The task was to find which of 10 crystals that contain platinum has a maximum atomic spin moment of 2.74 μB, within 0.07 μB. The maximum atomic spin moment was calculated for one candidate at a time with PBE in FLEUR. The structures were not relaxed in these runs. They had been relaxed earlier with PBEsol.

The density of states near the Fermi level of each candidate was already known from earlier calculations and is listed below.

```
candidate,DOS within 0.2 eV of the Fermi level (states/eV per atom)
CoPtRhRu (P4mm),1.2
MnPtTe2 (Pmma),0.7
Co5Ni2Pt3 (P4/mmm),1.3
MnPtP (half-Heusler),0.3
Fe3CoNiPt (P4mm),0.9
Fe5CoCuPt (P4/mmm),0.8
Fe3Pt2Re3 (Amm2),0.8
FePt (CsCl type),1.3
FeCoNiPt (P2/m),0.8
SrMnPt (Imma),0.8
```

Previous results for crystals that contain platinum had shown that a higher density of states near the Fermi level was mostly accompanied by a smaller maximum atomic spin moment, and the next pick was based on this. The search started with SrMnPt, which gave 3.54 μB. With the result too high, the search moved to a higher density of states near the Fermi level: CoPtRhRu (1.2 states/eV per atom), which gave 1.33 μB. A linear estimate from the last two results placed the target near a density of states near the Fermi level of 0.9 states/eV per atom. The closest remaining candidate, Fe3CoNiPt at 0.9 states/eV per atom, returned 2.78 μB. This crystal matched the requirement, and the search ended after three runs.